At which share of Co replaced by Cu does Co3S4 (Fd-3m) attain a volume per atom of 16.4 Å³ within 0.1 Å³? I address this question with SevenNet-0 in SevenNet 0.13.0. Calculations were feasible at 0, 33.3, 66.7, 83.3 and 100 % and at no other setting.

At 100 %, the first calculation yields 16.6 Å³.

I began at an extreme of the setting range and obtained a value above the target. That left settings on one side only, and I continued with 66.7 %, which yielded 16.0 Å³.

A straight line through the last two runs reaches the target at about 89 %. The nearest available setting is 83.3 %, which gives 16.4 Å³.

The result agrees with 16.4 Å³ within the tolerance, which concluded the search. In total I made three runs.